At what biaxial strain in the (010) plane does the minimum direct gap of Cs2Pb2I3Br3 (Cmmm) come to 1.21 eV, within 0.01 eV? Calculations with PBEsol in VASP 6.6.1 answer this. Results are available solely for -0.75, 0, +0.75 and +1.5 %.

At 0 % the result is 1.30 eV. This is too high, and the direction is not yet known, so a second run is made at +0.75 %, giving 1.38 eV. By a straight line through the two latest runs, the target lies at about -0.84 %, so -0.75 % is next, giving 1.21 eV. This meets the target within the tolerance and concludes the search.